This search asks which strain along [010] under uniaxial stress gives HfTi2WO8 (Cm) a volume per atom of 12.874 Å³, to within 0.010 Å³. Each step is an r2SCAN calculation in the unnamed plane-wave code. Only the settings 0, +1.5, +3 and +4.5 % are available for calculation.

Starting at +4.5 %, we get 13.090 Å³.

The value so far is too high. Since stretching a crystal usually gives it more volume, the next run moves to +1.5 %, which gives 12.878 Å³.

At +1.5 %, the result of 12.878 Å³ lies within the tolerance, and the search ends after two runs.